**The transverse speed of sound of crystals that contain copper and the search for a prescribed value**

One of 13 crystals that contain copper with a transverse speed of sound of 2.435 km/s, within a tolerance of 0.050 km/s, is sought. The candidates are calculated in turn with PET-OMat-S, using UPET 0.3.1.

The candidates are listed below together with their mean atomic mass, which is already known.

| candidate | mean atomic mass (u) |
|---|---|
| Al3CoCu (P3m1) | 40.69 |
| BeCu2SnSe4 (Aem2) | 71.34 |
| CuO (P4_2/mmc) | 39.77 |
| CuAu3Sn4 (P-3m1) | 141.16 |
| AlInCoCu (P4mm) | 66.07 |
| Cu2Ir (CdI2 type) | 106.44 |
| La2CuAg (P4/mmm) | 112.31 |
| NiCuPdSn (Pmm2) | 86.84 |
| NiCu2Ag3Sn2 (Pmm2) | 93.35 |
| MnGa2Cu (P4/mmm) | 64.48 |
| Co3Cu (P-3m1) | 60.09 |
| Cu2RhIr (P3m1) | 105.56 |
| MnInNiCu (P4/mmm) | 73.00 |

The choice is guided by a trend seen in earlier results for crystals that contain copper: among them, a higher mean atomic mass mostly goes with a lower transverse speed of sound.

A value of 4.013 km/s results for Al3CoCu, the first candidate. This result is too high, so a crystal with a higher mean atomic mass is taken next: Cu2Ir, with a mean atomic mass of 106.44 u. It gives 2.469 km/s. This crystal is therefore the one that was sought, and the search ends.